To see where the band gap of BeF2 (P3_121) comes to 8.51 eV within 0.01 eV, I varied the biaxial strain in the (0001) plane and calculated each case with WC in GPAW. The structures themselves come from an earlier relaxation with PBEsol. I can't choose the setting freely. The runs can be done at -0.75, 0, +0.75 and +1.5 % and at no other values.

I began with 0 %, which gave 8.49 eV. That is too low, and from one run I couldn't tell which way to go, so I tried +0.75 % next. It gave 8.44 eV.

This made things worse, so I went the other way, to -0.75 %, and found 8.55 eV. I could not find a setting within the tolerance. The target, 8.51 eV, lies between what I got for -0.75 % and for 0 %, which are next to each other in the list. 0 % is closer, with 8.49 eV, and linear interpolation suggests the target would be reached near -0.25 %.

Below are all the runs I just described, in the order I made them.

```
strain (%)  band gap (eV)
0                    8.49
0.75                 8.44
-0.75                8.55
```